Find one of 13 crystals that contain zinc whose mean nearest-neighbour distance is 2.3018 Å, within 0.0300 Å. You compute the candidates one after another using PBE in Quantum ESPRESSO. The mean atomic mass is known for all candidates and appears in the following table.

```
candidate          structure  mean atomic mass (u)
ZnHgF4              I4_1/amd                  57.0
Ba3ZnP2Se             P4/mmm                  88.3
Nb6ZnSn                 Pm-3                  92.7
CaZn3S4                 Amm2                  45.6
Zn2InCuSe4             I-42m                  78.1
SrLaTaZnO6             F-43m                  56.9
La2ZnPt               P4/mmm                 134.6
ZnPtF6                   R-3                  46.8
Na2ZnGeO4               C2/m                  31.0
ZnCdO2                 P-4m2                  52.4
ZnAgH3      cubic perovskite                  35.3
ZnCdO2                P4/mmm                  52.4
MgZnO2                  Cmmm                  30.4
```

For crystals that contain zinc, previous calculations show that mean atomic mass and mean nearest-neighbour distance mostly rise together. A higher mean atomic mass thus points to a larger mean nearest-neighbour distance, and we choose accordingly.

For SrLaTaZnO6, the first candidate, you obtain 2.1600 Å. That is too low, so the next candidate has a higher mean atomic mass: ZnHgF4, with 57.0 u. It gives 2.2779 Å. That matches the target of 2.3018 Å, and the search ends after two runs.